**Search for a target maximum zone-centre phonon frequency without LO shift among crystals of space group P3m1**

Calculations with SevenNet-l3i5 in SevenNet, carried out for one candidate at a time, are used to find which of 12 crystals of space group P3m1 has a maximum zone-centre phonon frequency without LO shift of 626 cm⁻¹ within 20 cm⁻¹.

The bulk modulus of every candidate is known from earlier calculations and is given in the following table.

```
candidate,bulk modulus (GPa)
ZrTi2Nb3N6,273
Si5SnPbC5,122
HfNbCrN3,197
Ti2VCN2,306
In2SbAs,42
TaNbVC3,311
ZrHfVN3,226
AlGa4InSb6,33
Si3Pb4C,47
CoCuAgIr,175
Hf3Ti3Si2C4,176
ZrGe3Sn4,55
```

For crystals of space group P3m1, previous results show a higher maximum zone-centre phonon frequency without LO shift in most cases where the bulk modulus is higher. This relation directs the search.

The initial calculation, for HfNbCrN3, yields 589 cm⁻¹. The value lies below the target. The search therefore moves to ZrHfVN3, with a higher bulk modulus of 226 GPa, and obtains 562 cm⁻¹. The result for ZrHfVN3 moved away from the target, contrary to the rule of thumb, so the bulk modulus does not determine the outcome alone. The search continues. A result below the target calls for a crystal with a higher bulk modulus. The next candidate, ZrTi2Nb3N6 (273 GPa), gives 587 cm⁻¹. This is too low, so a crystal with a higher bulk modulus is taken next: Ti2VCN2, whose bulk modulus is 306 GPa. It gives 623 cm⁻¹. With its result inside the tolerance, this crystal is the one sought, and no further candidates are examined.